Calculations with WC, run in SIESTA, are used to find the shear strain between [010] and [001] that brings the effective electron mass of LuScSi2O7 (C2) to 2.07 mₑ, allowing 0.01 mₑ either way. The structures used here come from an earlier relaxation with PBEsol, a different method from the one used for the values. Any answer has to come from a short list, since runs are available at 0, +1.8, +3.6 and +5.4 % and nowhere in between.

Starting at 0 %, we obtain 1.96 mₑ. The search began at an extreme setting, and the result came out too low. That leaves settings on one side only. Trying +3.6 % next gives 2.07 mₑ. That lies within the tolerance, and no further runs are needed.